At which pressure does the lattice parameter c of ZrNbPb2O6 (P4/mmm) reach 8.116 Å, within 0.010 Å? We answer this with calculations using PBEsol in VASP. We can only run the calculations at the following settings: 0, 5, 10 and 20 GPa. Values in between are not available.

For a start, we try 0 GPa, which gives 8.188 Å. Our result is too high, so we need to move the setting. We know that pressure usually shortens the lattice parameters. That points us to 10 GPa, which gives 8.053 Å. A straight line through the last two runs reaches the target at about 5.3 GPa. The nearest setting available is 5 GPa, and it gives 8.117 Å. This falls within the tolerance, so the search is finished.